The aim was to find the biaxial strain in the (0001) plane that brings the density of Al2In3P5 (R3m) to 3.763 g/cm³, within 0.010 g/cm³. The calculations used GFN1-xTB in tblite. The accessible settings are restricted to -1.2, 0, +1.2 and +2.4 %.

The initial run at 0 % resulted in 3.784 g/cm³.

So far the result is too high. It is known that stretching a crystal usually lowers its density. The search therefore moves to +2.4 %. There the value is 3.672 g/cm³.

Since the results at 0 % and +2.4 % bracket the target, we next ran at +1.2 %, which lies between them, and obtained 3.727 g/cm³.

No available setting meets the tolerance. The results for 0 % and +1.2 %, two adjacent settings, lie on either side of 3.763 g/cm³. The better of these is 0 %, giving 3.784 g/cm³. Interpolating linearly between them, the target would be reached at about +0.4 %.